At which number of layers does the band gap of Tl2O (R-3m) reach 1.107 eV, within 0.010 eV? I answered this with r2SCAN+rVV10 calculations in VASP 6.6.1. I used structures that had already been relaxed with r2SCAN+D3(BJ). I have 1, 2, 3 and 4 layers to choose from when setting up runs, and nothing in between.

I began with 3 layers and got 1.013 eV. Since the result is too low and I could not yet tell which way to move, I tried 4 layers: 0.995 eV. That step went the wrong way, so I tried 1 layer, on the other side. It gives 1.195 eV. Between 1 layer and 3 layers lies the target, so 2 layers is next: 1.113 eV. This meets the target of 1.107 eV within the tolerance, and I stopped after four runs.

Here are all the runs described above, in the order I made them.

```
layers,band gap (eV)
3,1.013
4,0.995
1,1.195
2,1.113
```